## Finding a crystal with a chosen density among crystals of space group R3m that contain selenium

I searched 14 crystals of space group R3m that contain selenium for a density of 3.9 g/cm³, allowing 0.1 g/cm³ either way, calculating one candidate at a time with vdW-DF-C09 in SIESTA. The mean atomic mass of each candidate was already known. I list it below.

| candidate | mean atomic mass (u) |
|---|---|
| In2TeSe | 109.05 |
| Sb2Te2Se | 115.54 |
| SbAsTe2Se | 106.17 |
| MgHgSe2 | 95.71 |
| Ga2TeSe | 86.50 |
| GeSb2Se4 | 90.29 |
| GaSe | 74.35 |
| GeBi2Te2Se2 | 129.10 |
| InSb3Se6 | 95.39 |
| InSe | 96.90 |
| ZnCdSe2 | 83.93 |
| Al2TeSe | 65.13 |
| SnPb4TeSe4 | 139.10 |
| GeBiSbSe4 | 102.75 |

The choice of candidates follows earlier results for crystals of space group R3m that contain selenium: there, those whose mean atomic mass is higher mostly have a density that is higher as well.

For the first candidate, InSb3Se6, I obtained 6.0 g/cm³. Since the result was too high, the next candidate needed a lower mean atomic mass. I chose Al2TeSe, with 65.13 u, and got 3.9 g/cm³. Since this result is within the tolerance, I stopped here. This is the crystal the search was for.